## Selecting from crystals of space group P4mm that contain platinum by degree of spin polarisation near the Fermi level

The question is which of 10 crystals of space group P4mm that contain platinum has a degree of spin polarisation near the Fermi level of 58.1 %. A tolerance of 2.0 % is allowed. Each candidate is calculated one at a time with LDA in SIESTA. A separate relaxation with PBEsol gave the crystal structures. For every candidate, the mean atomic mass is already known. It is listed below.

| candidate | mean atomic mass (u) |
|---|---|
| Fe3NiPtIr | 102.25 |
| CoNiPtRu3 | 102.65 |
| Co3NiPtRu5 | 93.59 |
| MnNi3Pt4 | 126.42 |
| Co3Cu3Pt2 | 94.70 |
| FeNi3Pt4 | 126.53 |
| Mn5Co3NiPt | 70.53 |
| Fe5Co3NiPt | 70.98 |
| CoNiCu3Pt | 83.89 |
| MnFe2Pd5Pt2 | 108.89 |

For crystals of space group P4mm that contain platinum, mean atomic masses and degrees of spin polarisation near the Fermi level mostly move in opposite directions in earlier results. So a higher mean atomic mass points to a lower degree of spin polarisation near the Fermi level. The choice follows this rule.

The first candidate is MnNi3Pt4. Its degree of spin polarisation near the Fermi level comes out as 11.1 %. The result lies below the target. So we move to a lower mean atomic mass. CoNiCu3Pt, with 83.89 u, gives 60.1 %. This crystal fits. The search is complete after two runs.